Search over 10 crystals that contain gallium for an effective hole mass of 1.5 mₑ, within 0.1 mₑ. One RPBE calculation per candidate, run in GPAW 26.7.0. All geometries come from a prior relaxation with PBEsol. Each candidate's band gap is already known from earlier calculations, as listed below.

| candidate | structure | band gap (eV) |
|---|---|---|
| ScGaAs2 | P3m1 | 0.912 |
| YAl2Ga4InN8 | Cm | 1.760 |
| GaInCdTe4 | I-4 | 1.098 |
| AlGa2In3As3P3 | Cm | 0.370 |
| ScAl2GaO6 | R3 | 4.862 |
| ScGaSb2 | P3m1 | 0.528 |
| AlGa2P2N | Imm2 | 0.514 |
| ScGaO3 | P6_3/mmc | 3.002 |
| Al3GaIn4P8 | P3m1 | 1.468 |
| Al2GaIn3As3P3 | Cm | 0.664 |

For crystals that contain gallium, earlier results link band gap and effective hole mass: where the band gap is larger, the effective hole mass is mostly larger as well. This sets the order of the search.

The search starts at ScGaSb2, which gives an effective hole mass of 0.2 mₑ.

Too low. ScGaO3, whose band gap is 3.002 eV, is larger in band gap and gives 1.1 mₑ.

The result is too low. Moving to a larger band gap, ScAl2GaO6 at 4.862 eV gives 1.7 mₑ.

After three runs, no crystal was found. The search rule and the results point to a band gap from 3.002 eV to 4.862 eV. No remaining candidate lies in that window. Closest so far: ScAl2GaO6, with 1.7 mₑ.